For GeSn3 (C2/m), the strain along [100] under uniaxial stress giving a transverse strain of 0.522 %, within 0.050 %, was sought. The runs used PBEsol in VASP. Runs were available for -1.5, -0.75, +0.75 and +1.5 %, and only for these.

Starting at +0.75 %, the calculation returned -0.235 %. -0.75 % was run next and gave 0.264 %. It lay on the side indicated by physics, since a crystal that is stretched in one direction usually shrinks across it and the value so far had been too low.

From the last two runs, a linear estimate placed the target near -1.53 %. Since -1.5 % was the closest available setting, it was used, giving 0.505 %. Since this met the target within the tolerance, the search was complete after three runs.

Every run mentioned above appears in the table that follows, ordered as it was carried out.

| strain (%) | transverse strain (%) |
|---|---|
| 0.75 | -0.235 |
| -0.75 | 0.264 |
| -1.5 | 0.505 |